To determine the pressure at which CaZnTeSe (R3m) attains a lattice parameter a of 4.0508 Å, within 0.0100 Å, a series of PBE calculations was carried out in SIESTA. Calculations are available only at 0, 1.5, 3 and 6 GPa, so the search is confined to these settings.

The value obtained at 1.5 GPa, the starting point, is 4.1266 Å. Because pressure usually shortens the lattice parameters, a result that is too high points to the side of the range where 3 GPa lies, and the run at that setting gave 4.0894 Å.

The straight line connecting the two latest results crosses the target at about 4.6 GPa, and the nearest available choice, 6 GPa, gives 4.0297 Å. The search thus closes without a match. The results at 3 GPa and 6 GPa lie on either side of the target of 4.0508 Å, with 6 GPa the nearer at 4.0297 Å, but neither is within the tolerance. Joining the two results by a straight line puts the target at approximately 4.9 GPa.

A summary of every run described above, listed in chronological order, is provided in the table below.

| pressure (GPa) | a (Å) |
|---|---|
| 1.5 | 4.1266 |
| 3 | 4.0894 |
| 6 | 4.0297 |